# Finding a crystal with a given density of states near the Fermi level among crystals of space group R3m that contain chlorine

Which of 8 crystals of space group R3m that contain chlorine has a density of states near the Fermi level of 0.60 states/eV per atom, within 0.01 states/eV per atom? Calculations in SIESTA with PBEsol answer this, one candidate after another.

For every candidate, the mean atomic mass is known beforehand. The following table gives it.

| candidate | mean atomic mass (u) |
|---|---|
| Fe2AsCl | 56 |
| BaHfCCl | 91 |
| LuScPCl | 72 |
| In2Pd3PCl | 88 |
| Y2Ni3PCl | 60 |
| Y2Ni3AsCl | 66 |
| Cd2BiCl | 117 |
| Y2Ni3SbCl | 73 |

Within crystals of space group R3m that contain chlorine, crystals with a higher mean atomic mass mostly show a lower density of states near the Fermi level. This comes from earlier results. It guides which candidate we try. Y2Ni3PCl is the first candidate. It gives a density of states near the Fermi level of 0.46 states/eV per atom. The value lies below the target. So the next candidate should have a lower mean atomic mass. We take Fe2AsCl, whose mean atomic mass is 56 u. The result is 0.60 states/eV per atom. The result lies within the tolerance. So this is the crystal sought.